### Search among crystals of space group Cm that contain carbon for a given transverse speed of sound

Goal: among 12 crystals of space group Cm that contain carbon, find one with a transverse speed of sound of 4.548 km/s within 0.100 km/s. The transverse speed of sound is computed with PET-OMat-S in UPET for one candidate after another. The candidates and their volumes per atom, taken from earlier calculations, are listed below.

| candidate | volume per atom (Å³) |
|---|---|
| TiTa3Nb2C3 | 13.928 |
| Ti3CrCN3 | 9.516 |
| Si7Ge3SnC | 20.295 |
| Si3Ge2Pb3C4 | 18.091 |
| Si2Ge2PbC | 20.599 |
| NbW2CN2 | 11.335 |
| Ta5VC2N4 | 11.450 |
| GeSn3C2 | 20.157 |
| Si9C | 17.995 |
| Si7Ge3C2 | 17.276 |
| Ta2W4C3N3 | 10.691 |
| CrW2MoC4 | 10.017 |

Earlier results for crystals of space group Cm that contain carbon show that those with a larger volume per atom mostly have a lower transverse speed of sound. This relation guides the choice among the candidates.

I began with Si2Ge2PbC. Its transverse speed of sound comes out as 2.380 km/s. That is too low, so the next candidate should have a smaller volume per atom. I chose NbW2CN2, whose volume per atom is 11.335 Å³. It gives 3.305 km/s. The value lies below the target, which points to a smaller volume per atom. The next candidate is Ti3CrCN3, with 9.516 Å³, and it yields 5.352 km/s. Linear estimate from the last two results: a volume per atom of about 10.230 Å³. Nearest remaining candidate: CrW2MoC4, with 10.017 Å³. Result: 4.528 km/s. The result meets the target value 4.548 km/s, so this is the crystal I was looking for.